# Finding the thickness of a film with (010) faces that gives Ta3CN2 (Amm2) the mean nearest-neighbour distance we want

We run UPET 0.3.1 with PET-OMat-S on Ta3CN2 (Amm2) and change the thickness of a film with (010) faces until the mean nearest-neighbour distance lands on 2.0146 Å, within 0.0030 Å. The runs are limited to 4.6, 9.2, 13.7 and 18.3 Å, and nothing in between.

Running first at 13.7 Å, we get 2.0758 Å.

We need a lower value but can't tell the direction from one run, so we check 4.6 Å. It gives 2.0145 Å.

That is within the tolerance, so we stop here after two runs.